To find the biaxial strain in the (0001) plane at which Zn2GaIn3O8 (R-3m) has a mean nearest-neighbour distance of 2.0553 Å (within 0.0020 Å), I ran PBEsol calculations in Quantum ESPRESSO. Calculations can only be done at -2.4, -1.2, 0, +1.2 and +2.4 %.

The first run is at 0 % and gives 2.0375 Å.

So far the value is too low. The next setting follows from the fact that stretching a crystal usually moves its atoms apart, which points to +1.2 %. Its result is 2.0484 Å.

From the last two runs, a linear estimate lands at about +2.0 %. At +2.4 %, the closest setting available, the result is 2.0540 Å.

The value is acceptably close to 2.0553 Å, so no further runs are needed.